At which biaxial strain in the (100) plane does the density of Y2TaAsO8 (Cm) come to 6.40 g/cm³, within 0.01 g/cm³? To answer this, PBE calculations are run in the unnamed plane-wave code at several settings. The set of settings for which runs can be carried out is fixed to -3, -2, -1 and 0 %.

At -1 %, the first calculation gives 6.30 g/cm³. A result that is too low can be corrected with a known relation, namely that stretching a crystal usually lowers its density. Following it, the search continues at -2 %, which gives 6.35 g/cm³. From the last two runs, a linear estimate puts the target at about -3.0 %. The run is made at -3 %, the nearest available setting, and gives 6.40 g/cm³. The search is complete after three runs, because this value is within the tolerance.